The goal is a change in volume per atom of 4.92 %, to within 0.20 %, among 11 point defects in crystals that contain phosphorus. Candidates are calculated one after another with PBE in ABINIT 10.8.3.

For every candidate, the distance to the site's neighbours is already available from previous calculations and is listed below.

| candidate | crystal structure | defect | mean distance to neighbours (Å) |
|---|---|---|---|
| Al2GaInP4 | P-4m2 | 6.25% Bi | 2.65 |
| AlGa2B2P5 | R3m | Sn-doped, cell of 30 atoms | 2.51 |
| AlGa5As5P | P3m1 | 20% Te | 2.74 |
| AlGa3As2P2 | Pmm2 | 16.7% Cd | 2.59 |
| AlIn3P4 | P-42m | 25% Se, −2.4% biaxial strain in the (001) plane | 2.67 |
| GaInAsP | P3m1 | 25% Si | 2.52 |
| In4SbP2N | Pmm2 | 25% Sn | 2.31 |
| GaAlP2 | R3m | 14.3% Si | 2.30 |
| AlInP2 | P3m1 | Pb-doped, cell of 36 atoms | 2.74 |
| TaWMo2P4 | Pmm2 | 25% As, −0.8% biaxial strain in the (001) plane | 2.56 |
| AlGa5PN5 | P3m1 | 20% O | 2.07 |

Guide for the choice: in earlier results for point defects in crystals that contain phosphorus, the change in volume per atom was mostly larger where the distance to the site's neighbours was larger. First run: In4SbP2N with 25% Sn, giving 1.18 %. The value falls short of the target, so the next candidate has a larger distance to the site's neighbours. AlGa5As5P with 20% Te, at 2.74 Å, gives 6.28 %. A straight line through the last two results puts the target at a distance to the site's neighbours of about 2.63 Å. Nearest among the rest is Al2GaInP4 with 6.25% Bi (2.65 Å), which gives 2.85 %. From the last two results, a linear estimate puts the target near a distance to the site's neighbours of 2.70 Å. The next candidate is therefore AlIn3P4 with 25% Se, with 2.67 Å. It gives 4.92 %. That is the crystal sought. Search complete after four runs.